The task was to find, by calculation with LDA in CP2K, the share of Se replaced by S at which Cd4TeSe3 (Cm) has a lattice parameter b of 4.224 Å within 0.006 Å. Keep in mind that we can run it at 0, 33.3, 66.7 and 100 %, and at no other setting.

The first setting tried was 0 %, and it gave 4.345 Å. Next comes 33.3 %, with a result of 4.303 Å. The reason for this choice is that the first run, at an end of the available settings, gave a value that was too high, which leaves only one side open. The linear estimate from the two latest runs is about 96 %. At 100 %, the nearest setting available, the result was 4.223 Å. This result is close enough to 4.224 Å, so no further runs are needed. The search took three runs in total.

The table below lists every run from the steps above, in the order they were done.

```json
[
  {"share replaced (%)": 0, "b (Å)": 4.345},
  {"share replaced (%)": 33.3, "b (Å)": 4.303},
  {"share replaced (%)": 100, "b (Å)": 4.223}
]
```